Search over pressure for the target lattice parameter a of MoB2 (P6/mmm)

Target: a lattice parameter a of 2.992 Å for MoB2 (P6/mmm), tolerance 0.002 Å. Variable: pressure. Calculations: PBEsol in VASP 6.6.1. Only the settings 0, 4, 8, 12 and 16 GPa can be run.

The first run, at 0 GPa, gives 3.019 Å. The current value is too high. Since pressure usually shortens the lattice parameters, the next run uses 4 GPa. It gives 3.008 Å.

Drawing a straight line through the last two points puts the target near 9.8 GPa. The run at 8 GPa, the closest available setting, gives 2.998 Å. By a linear estimate, the target lies at about 10.4 GPa. Running at the nearest available setting, 12 GPa, gives 2.989 Å. The results for the adjacent settings 8 GPa and 12 GPa enclose 2.992 Å, yet each lies outside the tolerance. The closest result belongs to 12 GPa and amounts to 2.989 Å. Joining the two results by a straight line gives an estimate of about 10.7 GPa for the target.